The aim here is to find the pressure for which Ir (fcc) has a volume per atom of 14.041 Å³, within 0.020 Å³, using PET-MAD-S 1.6 calculations in UPET. Runs are limited to 0, 2.5, 5 and 10 GPa, and no intermediate settings are available.

The initial calculation at 10 GPa yields 13.812 Å³. Physically, pressure lowers the volume per atom. As the value so far is too low, the next run was made with 2.5 GPa, which yields 14.165 Å³.

Drawing a straight line through the two most recent points gives about 5.1 GPa for the target. The closest setting we can use is 5 GPa, and it yields 14.041 Å³. The target value is thus reached within the tolerance, and the search ends at this point.